## Exercise: screening crystals of space group I4/mmm by maximum zone-centre phonon frequency without LO shift

Among 12 crystals of space group I4/mmm, one with a maximum zone-centre phonon frequency without LO shift of 371 cm⁻¹, within 20 cm⁻¹, is to be found. Candidates are calculated one by one with PET-OMat-S in UPET 0.3.1.

For each candidate, the volume per atom is available from earlier calculations, as listed here.

| candidate | volume per atom (Å³) |
|---|---|
| Y2InN3 | 14.268 |
| FeCo8 | 10.965 |
| Co4Pt5 | 13.729 |
| SrVSb2 | 27.233 |
| Sn4PbSe5 | 28.269 |
| Al2Fe | 12.755 |
| Hf4CN3 | 11.892 |
| ZrHf2Si2N5 | 10.889 |
| Cu2PbS2 | 18.131 |
| BaLi2Se2 | 23.460 |
| CeRu2Si2 | 17.141 |
| Rb5Cd2As3 | 34.811 |

Among crystals of space group I4/mmm, a larger volume per atom mostly goes with a lower maximum zone-centre phonon frequency without LO shift, according to earlier results. This helps us choose the next candidate. For the first candidate, ZrHf2Si2N5, we obtain a maximum zone-centre phonon frequency without LO shift of 600 cm⁻¹. Too high. We therefore choose BaLi2Se2, whose volume per atom is larger (23.460 Å³), and find 379 cm⁻¹. This is the crystal we were looking for, so the search ends after two runs.